Among 9 sheets that contain selenium I want to find one with a minimum direct gap of 0.8 eV, within 0.1 eV. The minimum direct gap is computed with r2SCAN+D3(BJ) in VASP for one candidate after another.

Here is the mean nearest-neighbour distance of each candidate, as found in earlier calculations.

```
candidate                      form  mean nearest-neighbour distance (Å)
Ga2InSe3               single layer                                 2.50
Mg2Al2Se5                  2 layers                                 2.45
Bi2TeSe2       parallel, Se over Te                                 2.94
HfSeS       turned 180°, Se over Hf                                 2.58
GaIn5Se4S2             single layer                                 2.55
Hf2TeSeS2                  2 layers                                 2.61
Hf3Te2Se3S                 2 layers                                 2.66
Ga4Se3S                    2 layers                                 2.41
ZrSn2Se3S3             single layer                                 2.60
```

I rely on a pattern seen earlier for sheets that contain selenium: those with a larger mean nearest-neighbour distance mostly show a smaller minimum direct gap. For Hf2TeSeS2, the first candidate, I find 0.4 eV. Too low, then. I move to GaIn5Se4S2, whose mean nearest-neighbour distance is smaller at 2.55 Å, and get 2.1 eV. Drawing a straight line through the two latest points, I expect the target at a mean nearest-neighbour distance of about 2.60 Å. I take ZrSn2Se3S3, at 2.60 Å, the nearest one left, and obtain 1.2 eV. This is where the search ends without a match. The rule and the results both point to a mean nearest-neighbour distance between 2.60 Å and 2.61 Å, and no untried candidate has one there. The nearest result belongs to ZrSn2Se3S3, at 1.2 eV.